### The band gap of crystals that contain cadmium and the search for a target value

We look among 11 crystals that contain cadmium for one with a band gap of 2.2 eV, within 0.1 eV. The band gap is calculated with AM05 in Quantum ESPRESSO, one candidate after another. These calculations start from structures relaxed with PBEsol, not with the method used for the properties themselves.

The known values of the mean atomic mass for all candidates are collected in the table below.

```
candidate,structure,mean atomic mass (u)
Mg2Cd4Te3Se3,P3m1,93
CdHg3TeS3,Pmm2,117
Cd3Pd3Sb2,Pm,113
TiCd2SnO6,R3,49
Cd3SnO,Pm-3m,94
ZnCdSeS,P3m1,72
In2CdSe4,I-4,94
CdCuAgGeTe4,C2,108
Ga2CdSe4,I-4,81
CdCO3,R-3c,34
Cd6TeSe4S,P3m1,96
```

For crystals that contain cadmium, earlier results indicate that the band gap is mostly smaller where the mean atomic mass is higher. The choice of candidates follows this trend.

Our first calculation is for CdHg3TeS3, and the result is 0.0 eV. This is too low, so the next candidate should have a lower mean atomic mass. We take TiCd2SnO6, with a mean atomic mass of 49 u, and obtain 2.1 eV. This value lies within the tolerance of the target, so this crystal is the one we were looking for.